The aim is the strain along [010] under uniaxial stress that brings the density of ZnHgS2 (Cm) to 6.104 g/cm³ within 0.006 g/cm³. The calculations use MACE-MPA-0+D3(BJ) in MACE. Calculations are available only at -3, -1.5, 0, +1.5 and +3 %.

At 0 %, the first calculation yields 6.087 g/cm³. It is known that stretching a crystal usually lowers its density. As the result was too low, the search moved to −3 % and obtained 6.152 g/cm³.

With the target bracketed by −3 % and 0 %, the next calculation is at −1.5 %, yielding 6.117 g/cm³. The target of 6.104 g/cm³ lies between the results for −1.5 % and 0 %, which are neighbouring settings, but neither is within the tolerance. The closer one is −1.5 %, with 6.117 g/cm³. Linear interpolation between the two reaches the target at about −0.9 %.